At which pressure does the maximum zone-centre phonon frequency without LO shift of LiInO (P4/mmm) reach 418 cm⁻¹, within 3 cm⁻¹? Calculations with PET-MAD-S 1.6 in UPET 0.3.1 answer this. We are restricted to the settings 0, 2.5, 5, 7.5 and 10 GPa, since these are the only ones for which calculations can be run.

At 0 GPa, the starting point, the result is 364 cm⁻¹. Because the opening run used a setting at the end of the range and fell short, every remaining candidate lies on a single side of it. We take 5 GPa next and obtain 374 cm⁻¹. This is closer, but not yet close enough. Going further in the same direction, to 7.5 GPa, we obtain 390 cm⁻¹. A linear estimate from the last two runs places the target near 11.9 GPa. We take the nearest available setting, 10 GPa, and obtain 417 cm⁻¹. This is close enough to the target, and no further run is needed.